The minimum direct gap of AlGa2N3 (Cm) depends on the biaxial strain in the (001) plane. The aim is a value of 3.70 eV, within 0.02 eV. The runs use HSE06@PBE in GPAW. The crystal structures had been relaxed with PBEsol before these calculations. Calculations are available only at -1.5, -0.75, 0, +0.75 and +1.5 %.

The first run is at 0 %. It gives 3.90 eV.
This is above the target. A second point is needed to see the trend. At -0.75 % the value is 3.96 eV.
This step went in the wrong direction. A run on the other side, at +0.75 %, gives 3.81 eV.
The straight line through the last two points gives +1.85 %. The nearest possible setting is +1.5 %. There the value is 3.69 eV.
The target of 3.70 eV is reached within the tolerance. The search ends after four runs.

The following table repeats the runs from the text. Their order matches the order in which they were made.

| strain (%) | minimum direct gap (eV) |
|---|---|
| 0 | 3.90 |
| -0.75 | 3.96 |
| 0.75 | 3.81 |
| 1.5 | 3.69 |